Among 15 crystals that contain aluminium, a crystal with an estimated Vickers hardness of 4.6 GPa, within 0.1 GPa, was sought. Candidates were calculated one after another with MACE-MPA-0 in MACE 0.3.16. The volume per atom of each candidate was known from earlier calculations and is listed in the table below.

| candidate | volume per atom (Å³) |
|---|---|
| AlIn3Sb3As (R3m) | 32.759 |
| Al2Ga2Sb3As (Pm) | 28.334 |
| Al2In4Sb3P3 (P3m1) | 29.107 |
| Al3In2SbAs4 (Cm) | 26.625 |
| Al2In6Sb5As3 (C2) | 31.938 |
| Al3InSb2As2 (Amm2) | 27.855 |
| AlIn5As2P4 (Cm) | 26.446 |
| Al2SbP (P-4m2) | 24.747 |
| AlIn3SbAs2P (Pm) | 28.514 |
| Al3InSb4 (Pmm2) | 31.283 |
| Al3In2As3P2 (Cm) | 24.436 |
| AlGa3SbAs3 (P3m1) | 25.274 |
| AlGa7As7P (Cm) | 23.322 |
| AlIn5N6 (P31m) | 15.054 |
| Al8Sb4As3P (C2) | 25.836 |

Since earlier results for crystals that contain aluminium had mostly paired a larger volume per atom with a lower estimated Vickers hardness, this relation was used to pick the next candidate.

The search started with Al3In2SbAs4, for which the result was 3.8 GPa. This was too low, so a crystal with a smaller volume per atom came next: Al3In2As3P2, with 24.436 Å³. It gave 4.8 GPa. A linear estimate from the last two results placed the target near a volume per atom of 24.874 Å³. The closest remaining candidate was Al2SbP, at 24.747 Å³, which gave 5.2 GPa. Contrary to the rule of thumb, Al2SbP gave a result further from the target. The volume per atom evidently did not decide everything, and the search continued. A result that high called for a larger volume per atom. The next candidate, AlIn5As2P4, with a volume per atom of 26.446 Å³, gave 4.2 GPa. A linear estimate through the last two results suggested a volume per atom near 25.766 Å³. The nearest remaining candidate, Al8Sb4As3P at 25.836 Å³, yielded 4.6 GPa. This crystal met the tolerance, and the search stopped after five runs.